The task here is to find the biaxial strain in the (001) plane that brings the density of SiSn3O8 (Immm) to 6.372 g/cm³, with a tolerance of 0.010 g/cm³. The answer comes from calculations with rigid-ion Morse using LAMMPS. Calculations are available only at the following settings: 0, +0.75, +1.5 and +2.25 %.

We start at +1.5 % and obtain 6.292 g/cm³. The value so far is too low. Since stretching a crystal usually lowers its density, the next setting should lie on the side this indicates, so we try 0 %. It gives 6.410 g/cm³. From a straight line through the two most recent results, the target lies at about +0.48 %. So the next run is at +0.75 %, the nearest available setting. It gives 6.351 g/cm³. Since 0 % and +0.75 % are adjacent settings and their results bracket 6.372 g/cm³ without either being close enough, no setting satisfies the target. The best we can do is +0.75 %, which gives 6.351 g/cm³. A straight line through the two results crosses the target near +0.48 %.